Search over biaxial strain in the (0001) plane for a target density of Li6CS (P-6m2)

The biaxial strain in the (0001) plane is sought at which the density of Li6CS (P-6m2) comes to 1.497 g/cm³, to within 0.006 g/cm³. Runs use PBEsol with GPAW 26.7.0. The answer is limited to the computed settings, which are -1.5, 0, +1.5 and +3 %.

Starting at 0 %, the run gives 1.454 g/cm³. The value so far is too low. Since stretching a crystal usually lowers its density, the next run uses -1.5 %, which gives 1.495 g/cm³. The result lies within the tolerance, and the search stops here.